**Target density for Al2CuRu (Amm2): scan of biaxial strain in the (001) plane**

Which biaxial strain in the (001) plane gives Al2CuRu (Amm2) a density of 6.85 g/cm³ within 0.01 g/cm³? Runs with PET-OMat-S in UPET 0.3.1 answer this. Of all settings, only -3, -2, -1 and 0 % can be used for runs.

First run at 0 % gives 6.75 g/cm³. Current value: too low. Because stretching a crystal usually lowers its density, the search moves to -1 % and obtains 6.80 g/cm³. By a straight line through the last two runs, the target lies at about -2.0 %. Run at -2 %, the nearest available: 6.85 g/cm³. That matches 6.85 g/cm³ within tolerance, and the search stops here, after three runs.